Among 11 crystals of space group Pa-3, a crystal is sought whose minimum direct gap lies within 0.050 eV of 1.031 eV. The minimum direct gap is obtained candidate by candidate from PBEsol calculations in CP2K 2026.2. Earlier calculations give the following values of the mean nearest-neighbour distance for the candidates.

| candidate | mean nearest-neighbour distance (Å) |
|---|---|
| CdSe2 | 2.5342 |
| CdTe2 | 2.8658 |
| PtP2 | 2.2641 |
| ZnS2 | 2.2219 |
| AlP | 2.3397 |
| SnO2 | 2.1203 |
| SiO2 | 1.8268 |
| CdS2 | 2.2853 |
| CdO2 | 1.7673 |
| AlAs | 2.4464 |
| GaP | 2.3270 |

Among crystals of space group Pa-3, earlier results indicate that a larger mean nearest-neighbour distance mostly goes with a smaller minimum direct gap. The selection of candidates is guided accordingly. The search started from CdS2, for which the calculated minimum direct gap is 1.307 eV. The result lies above the target. Accordingly, AlP was selected, whose mean nearest-neighbour distance of 2.3397 Å is larger. Its calculation yielded 1.001 eV. This crystal is therefore the one sought, and the search is concluded after two runs.